**Density of CdHgTeS (R3m) as a function of biaxial strain in the (10-10) plane**

Search over biaxial strain in the (10-10) plane for CdHgTeS (R3m). Goal: density = 6.91 g/cm³ within 0.01 g/cm³. Runs: LDA, SIESTA. Runs are available only at -1.5, -0.75, 0, +0.75 and +1.5 %.

At -0.75 %: 6.87 g/cm³.

The result is too low, and stretching a crystal usually lowers its density. That points to -1.5 %, which was run next and gives 6.91 g/cm³.

That meets the tolerance. No further runs needed.